Finding the pressure at which YIn3 (Cu3Au type) has a given volume per atom

The task is to find the pressure at which YIn3 (Cu3Au type) has a volume per atom of 23.04 Å³. A deviation of 0.10 Å³ is allowed. Each run is a calculation with PBE, done in VASP 6.6.1. Only the following settings can be computed: 0, 2, 4, 6 and 8 GPa.

At 2 GPa, the first calculation gives 24.32 Å³. We have a value that is too high. It is known that pressure lowers the volume per atom. This points to 4 GPa as the next setting. That run gives 23.63 Å³. A straight line through the last two runs reaches the target at about 5.7 GPa. The nearest setting available is 6 GPa. It gives 23.03 Å³. The target of 23.04 Å³ is reached within the tolerance. The search ends after three runs.